**Search over biaxial strain in the (010) plane for a target density in CrAg6GeS8 (Pm)**

Calculations with PBEsol in the unnamed plane-wave code serve to locate the biaxial strain in the (010) plane at which CrAg6GeS8 (Pm) reaches a density of 5.102 g/cm³, within 0.007 g/cm³. Runs are possible at -2, -1, 0, +1 and +2 % only, so the answer has to be one of these settings.

The search begins at 0 %, with a result of 5.054 g/cm³. With the value too low, the choice of the next setting follows from the fact that stretching a crystal usually lowers its density. It is -1 %, with a result of 5.084 g/cm³. Drawing a straight line through the last two results puts the target at about -1.6 %. Of the available settings, -2 % is nearest, and it gives 5.117 g/cm³. No available setting reaches the target of 5.102 g/cm³ within the tolerance. It lies between the results for the neighbouring settings -2 % and -1 %, but neither comes close enough. The closest is -2 %, with 5.117 g/cm³, and a straight line between the two results reaches 5.102 g/cm³ at about -1.5 %.